The question is at which pressure the lattice parameter a of NiSi2 (fluorite) reaches 5.3689 Å, within 0.0040 Å. We answer it with PBEsol calculations in the unnamed code. Only 0, 2, 4, 6 and 8 GPa are possible settings for a run here.

We start at 4 GPa and get 5.3463 Å. The current value is too low, and pressure usually shortens the lattice parameters. So the next run uses 0 GPa. The result is 5.3889 Å. A straight line through the last two runs reaches the target at about 1.9 GPa. The nearest available setting is 2 GPa, and it gives 5.3670 Å. The result matches 5.3689 Å within the tolerance, which ends the search after three runs.